**A search through films with (0001) faces for a given ionisation energy**

Calculations with HSE03 in VASP, one candidate at a time, are used to find which of 8 films with (0001) faces has an ionisation energy of 6.925 eV, allowing 0.100 eV. The geometry of each crystal came from an earlier relaxation with PBEsol, a method other than the one used for the values here. What earlier calculations tell us about the band gap of the candidates is summarised in this table.

\begin{tabular}{lrrr}
\hline
candidate & crystal structure & film & band gap (eV) \\
\hline
SrMgTi2O6(0001) & – & 9 Å, Sr at the surface & 3.2 \\
MgTi2SnO6(0001) & – & 9 Å, Sn at the surface & 3.8 \\
Sc2O3(0001) & – & 7 Å, O at the surface & 6.4 \\
MgTiO3(0001) & – & 9 Å, Mg at the surface & 5.0 \\
MgTi2GeO6(0001) & – & 9 Å, Ge at the surface & 3.3 \\
YbMg2Sb2(0001) & P-3m1 & 14.8 Å & 1.5 \\
Te(0001) & P3\_121 & 6.0 Å & 0.8 \\
Si3N4(0001) & P6\_3/m & 7.3 Å & 3.0 \\
\hline
\end{tabular}

In earlier calculations on films with (0001) faces, a larger band gap has mostly been accompanied by a higher ionisation energy, which gives the search a sensible direction.

1. The search starts with Te(0001), which gives 5.529 eV.
2. The value lies below the target. A larger band gap is needed, and YbMg2Sb2(0001), with 1.5 eV, gives 4.087 eV.
3. The result for YbMg2Sb2(0001) moved away from the target, against the rule of thumb, so the band gap is evidently not all that counts. The search goes on. Being too low, the result points towards a larger band gap, so MgTiO3(0001) is tried next. Its band gap is 5.0 eV, and it yields 6.925 eV.

That falls inside the tolerance, so this is the crystal the search set out to find.